Our goal is a crystal with a maximum zone-centre phonon frequency without LO shift of 260 cm⁻¹, within 20 cm⁻¹, among 10 crystals that contain potassium. With LDA in CP2K, we calculate one candidate at a time until we find one.

For every candidate the mean nearest-neighbour distance is known from earlier calculations, and the table below summarises these values.

```
candidate             mean nearest-neighbour distance (Å)
KTl2AsO4 (I-42m)                                     2.06
KLaS2 (R-3m)                                         2.94
CsKCa2Sb2 (Pmmm)                                     3.27
CsKCa2P2 (Pmmm)                                      3.03
KTi2PC (P4mm)                                        2.28
CsKS (half-Heusler)                                  3.30
CsKCa2As2 (Pmmm)                                     3.09
CsKTe (half-Heusler)                                 3.64
KCdSb (P6_3mc)                                       2.98
RbKIBr (R3m)                                         3.32
```

We can guide the search with a trend seen in earlier results for crystals that contain potassium: where the mean nearest-neighbour distance is larger, the maximum zone-centre phonon frequency without LO shift is mostly lower. We start with CsKCa2Sb2, whose maximum zone-centre phonon frequency without LO shift comes out as 192 cm⁻¹. The result lies below the target. Following the rule of thumb, we pick a crystal whose mean nearest-neighbour distance is smaller, namely CsKCa2As2 (3.09 Å), and obtain 215 cm⁻¹. That falls short of the target, so we move to CsKCa2P2, which has a smaller mean nearest-neighbour distance of 3.03 Å. The calculation gives 268 cm⁻¹. With this result the search is over, because this crystal is the one being sought.